# Searching crystals that contain tin for a wanted mean nearest-neighbour distance

The task is to pick, from 14 crystals that contain tin, one with a mean nearest-neighbour distance of 2.839 Å, allowing 0.040 Å either way. The mean nearest-neighbour distance of each candidate is calculated with PBEsol in VASP, one at a time. To guide the search, we can use the mean atomic mass of each candidate, which is already known and given in the table.

```
candidate      structure  mean atomic mass (u)
CsNaSn2Cl6        P4/mmm                  60.6
Mn3Co3Sn2          P-4m2                  72.4
TiSnPb2O6          Fm-3m                  67.7
TaSnPb2O6         P4/mmm                  81.0
Nb3Sn           P6_3/mmc                  99.4
CdSn2Pb3TeSe5       Cmmm                 124.5
HfSnPb2O6           I4/m                  80.8
Zn4SnSe2S3           R3m                  63.4
Hf3SnO8               P2                  65.2
Y4Ti3SnO14          R-3m                  38.3
HfSn3S8            P-4m2                  65.9
Si2GeSnO8          P-4m2                  31.3
Ca2ZrSnO6            R3m                  38.6
K2Hg3Sn2S8            C2                  78.3
```

Our choice was guided by earlier results for crystals that contain tin, which show that those with a higher mean atomic mass mostly also have a larger mean nearest-neighbour distance.

1. We begin the search with Ca2ZrSnO6 and obtain a mean nearest-neighbour distance of 2.091 Å.
2. That lies below the target, so we move to TaSnPb2O6, which has a higher mean atomic mass of 81.0 u. The calculation gives 2.179 Å.
3. We need to bring the value up, so the next crystal should have a higher mean atomic mass. We pick CdSn2Pb3TeSe5 (124.5 u) and get 2.933 Å.
4. We need to bring the value down, so the next crystal should have a lower mean atomic mass. We pick Nb3Sn (99.4 u) and get 2.841 Å.

That matches the target of 2.839 Å, and so this crystal is the one sought. The search took four runs in total.